Which of 11 crystals that contain nickel has a degree of spin polarisation near the Fermi level of 60 %, to within 3 %? To answer this, candidates are calculated one after another with RPBE, using SIESTA. The geometries were not relaxed in the present calculations. They had been relaxed earlier with PBE. The table below gives the known mean atomic mass for every candidate.

| candidate | mean atomic mass (u) |
|---|---|
| Fe2CoNi (R3m) | 57 |
| Ga2Fe3Co3Ni2 (P4mm) | 60 |
| FeNiC2O6 (R-3) | 23 |
| Fe3Co2Ni (Cmmm) | 57 |
| FeNiSi2O6 (R-3) | 27 |
| MnFeNi3Pt3 (P-4m2) | 109 |
| VFeNi3Pt3 (P-4m2) | 109 |
| FeNi3PdPt3 (P-4m2) | 115 |
| InNi3 (Cu3Au type) | 73 |
| NiPt (P4/mmm) | 127 |
| FeNi (P4mm) | 57 |

For crystals that contain nickel, a higher mean atomic mass has mostly been accompanied by a lower degree of spin polarisation near the Fermi level in earlier results. This relation is used to direct the search. The search started from MnFeNi3Pt3, for which the calculated degree of spin polarisation near the Fermi level is 33 %. The result lies below the target. Accordingly, InNi3 was selected, whose mean atomic mass of 73 u is lower. Its calculation yielded 58 %. The result matches the target of 60 %, so this is the crystal that was looked for.